### Finding the biaxial strain in the (111) plane that gives SrO (rock salt) a chosen strain normal to the plane

The aim here is a strain normal to the plane of 0.50 % for SrO (rock salt), to within 0.06 %, by adjusting the biaxial strain in the (111) plane. Each trial is a calculation with PET-MAD-S 1.6+D3(BJ) in UPET. It helps to keep in mind that the calculations cover just -1, -0.5, +0.5 and +1 %, and nothing beyond these settings.

At +1 %, the starting point, the result is -0.70 %. With the current result too low, physics offers a clear hint: a crystal that is stretched in a plane usually gets thinner across it. Following that hint, the search moves to +0.5 %, which gives -0.36 %. Continuing in the same direction, to -0.5 %, gives 0.32 %, since the previous step had not gone far enough. That was a move in the right direction, though it fell short. Going further, to -1 %, gives 0.64 %. The search ends without a match. Between -1 % and -0.5 %, which sit next to each other among the available settings, the result passes through 0.50 %, but neither run lands close enough. Of the two, -1 % comes nearest, at 0.64 %. Interpolating in a straight line suggests the target would be reached at about -0.78 %.

The table below lists every run described above, in the order in which it was carried out.

```json
[
  {"strain (%)": 1, "normal strain (%)": -0.70},
  {"strain (%)": 0.5, "normal strain (%)": -0.36},
  {"strain (%)": -0.5, "normal strain (%)": 0.32},
  {"strain (%)": -1, "normal strain (%)": 0.64}
]
```